## Finding the biaxial strain in the (010) plane that gives Al3Pd5 (Pbam) a target density

For Al3Pd5 (Pbam) we ask which biaxial strain in the (010) plane gives a density of 9.21 g/cm³ within 0.03 g/cm³. The answer comes from a series of PBEsol calculations carried out in VASP 6.6.1. The available settings are -3, -1.5, 0, +1.5 and +3 %, and no others can be used for a run.

At 0 %, the starting point, the result is 9.02 g/cm³. At this point the value is too low. Recall that stretching a crystal usually lowers its density. Following this, we move to -3 %, which gives 9.30 g/cm³.

Fitting a straight line through the last two results gives about -2.0 %. The next run is at -1.5 %, as close as we can get, and it gives 9.16 g/cm³. No available setting meets the target. The neighbouring settings -3 % and -1.5 % bracket 9.21 g/cm³, yet neither result is within the tolerance. We keep -1.5 % as the closest, with 9.16 g/cm³, and note that a straight line between the two results crosses 9.21 g/cm³ at about -2.0 %.